# Biaxial strain in the (010) plane required for a target band gap of Si2N2O (Cmc2_1)

Calculations with HSE06 in VASP 6.6.1 determine the biaxial strain in the (010) plane at which the band gap of Si2N2O (Cmc2_1) comes to 6.17 eV, within 0.05 eV. Geometries come from a prior relaxation with PBE. Settings other than -3, -1.5, 0, +1.5 and +3 % are not available.

First run: 0 %, with 6.44 eV. Too high. One run gives no direction, so a second is made at +1.5 %: 6.17 eV. The target 6.17 eV is met within the tolerance, which ends the search after two runs.